## Volume per atom of PtP2 (Pa-3) as a function of share of P replaced by Bi

Target: a volume per atom of 25.32 Å³ ± 0.50 Å³ for PtP2 (Pa-3). Parameter varied: share of P replaced by Bi. Method: PBEsol, Quantum ESPRESSO. Calculations can be carried out at the following settings only: 0, 25, 62.5, 75 and 100 %.

At 25 % the first result is 17.72 Å³. The value falls short of the target, and one run does not show which way to go, so 75 % is tried next. It gives 22.75 Å³.

The step went in the right direction but not far enough, so the next run is at 100 %, further on. It gives 25.38 Å³. The result agrees with the target of 25.32 Å³ to within the tolerance, so the search is complete after three runs. Exactly 25.32 Å³ would, by interpolation, correspond to about 99.4 %.